The band gap of LiBiBr2Cl2 (Cmmm) depends on the number of layers. Which number of layers gives 2.62 eV, within 0.02 eV? PBE+D3(BJ) calculations in VASP are used to find out. Runs are available only at 1, 2, 3 and 5 layers.

First run: 3 layers, giving 2.66 eV.

This is above the target. To find the direction, a second run is made at 5 layers. It gives 2.62 eV. This meets the target of 2.62 eV. No further runs.